The target is a volume per atom of 35.802 Å³ for BaCa2AsP (P4mm). A deviation of up to 0.080 Å³ is acceptable. We change the biaxial strain in the (100) plane and calculate with PBE in CP2K 2026.2. Only the following settings can be chosen for a run: -1.6, -0.8, 0, +0.8 and +1.6 %.

We begin at 0 %. The first run gives 36.616 Å³. The current value is too high. Here the physics helps, since stretching a crystal usually gives it more volume. The next setting is therefore -0.8 %. It gives 36.203 Å³. The last two runs define a straight line. That line hits the target near -1.58 %. We run at -1.6 %, the nearest setting, and obtain 35.784 Å³. The result is close enough to the target of 35.802 Å³. We can stop the search now.